Which of the films with (111) faces has the wanted surface energy?

The task is to find which of 12 films with (111) faces has a surface energy of 1.49 J/m², within 0.04 J/m². The surface energy is calculated one candidate at a time with EAM in LAMMPS.

We already have the mean nearest-neighbour distance of each candidate from previous calculations. They are:

```
candidate   crystal structure    film  mean nearest-neighbour distance (Å)
MgZr3(111)         Cu3Au type   7.7 Å                                3.098
Cu(111)                   fcc   6.3 Å                                2.536
Ag(111)                   fcc   7.0 Å                                2.867
Nb(111)                   bcc   5.7 Å                                2.536
FeNi3(111)         Cu3Au type  10.2 Å                                2.491
AgPt3(111)         Cu3Au type   6.8 Å                                2.692
Co3Au(111)         Cu3Au type   4.2 Å                                2.516
AgAu3(111)         Cu3Au type   7.0 Å                                2.802
AuPd3(111)         Cu3Au type   4.5 Å                                2.692
NiCu3(111)         Cu3Au type   6.1 Å                                2.521
TiAg3(111)         Cu3Au type   9.4 Å                                2.843
Al(111)                   fcc   9.3 Å                                2.858
```

Earlier results for films with (111) faces show that those with a larger mean nearest-neighbour distance mostly have a lower surface energy. That gives a sensible way to choose which candidate to try.

1. The first candidate is Co3Au(111), and its surface energy comes out at 1.60 J/m².
2. This is more than the target, which points toward a larger mean nearest-neighbour distance. Cu(111), with 2.536 Å, gives 1.50 J/m².

This is close enough to the target of 1.49 J/m², so the search ends here, after two runs.